Among 8 crystals of space group Immm, we look for one whose formation energy comes to -1.6307 eV/atom, with a tolerance of 0.0900 eV/atom. We compute the formation energy candidate by candidate, using r2SCAN in VASP. The table below lists the known mean atomic mass of each candidate.

<table>
<tr><th>candidate</th><th>mean atomic mass (u)</th></tr>
<tr><td>Hf3BN2</td><td>96</td></tr>
<tr><td>Ti3WO8</td><td>38</td></tr>
<tr><td>Zr2HfSiO8</td><td>43</td></tr>
<tr><td>Sr2CuSO2</td><td>50</td></tr>
<tr><td>Y2TaN3O</td><td>60</td></tr>
<tr><td>BiSbTe3</td><td>143</td></tr>
<tr><td>Pb3Se2S</td><td>135</td></tr>
<tr><td>NbVSn2O8</td><td>42</td></tr>
</table>

For crystals of space group Immm, earlier results link a higher mean atomic mass to a higher formation energy in most cases, and this guides the choice.

We start with NbVSn2O8, whose formation energy comes out at -2.3685 eV/atom.

Because the result is too low, we move to a higher mean atomic mass and choose Y2TaN3O (60 u). Its result is -2.0085 eV/atom.

Since the last value is too low, the next candidate is Hf3BN2, with a higher mean atomic mass of 96 u. We obtain -1.6383 eV/atom.

This matches -1.6307 eV/atom within the tolerance, so the search ends here after three runs.